## Screening crystals of space group P-4m2 for a chosen band gap

The task is to find, among 10 crystals of space group P-4m2, a crystal with a band gap of 1.47 eV, give or take 0.07 eV. We compute the candidates one by one with SCAN+rVV10 in VASP. For each candidate, the mean nearest-neighbour distance is known from earlier calculations:

```
candidate  mean nearest-neighbour distance (Å)
Hg2SeS                                   2.583
ScInN2                                   2.116
Al5GaSb6                                 2.663
ZnHgS2                                   2.385
In2BiP                                   2.665
In2BiAs                                  2.725
Al5GaAs6                                 2.451
Al3AsP2                                  2.384
Al5GaP6                                  2.362
Al3CuP2S2                                2.312
```

Earlier results show a trend for crystals of space group P-4m2. A larger mean nearest-neighbour distance usually comes with a smaller band gap. We choose candidates with this in mind.

For Al5GaSb6, the first candidate, the band gap is 1.12 eV.

This is too low, so we pick a crystal with a smaller mean nearest-neighbour distance: Hg2SeS, at 2.583 Å. It gives 0.00 eV.

Hg2SeS does not follow the rule of thumb and lands further off. The mean nearest-neighbour distance is not the whole story. We go on. Since the result is too low, the next candidate has a smaller mean nearest-neighbour distance: ScInN2, at 2.116 Å, giving 1.57 eV.

Above target. Al3CuP2S2 has a larger mean nearest-neighbour distance, 2.312 Å, and gives 1.45 eV.

The result meets the target of 1.47 eV, so this is our crystal.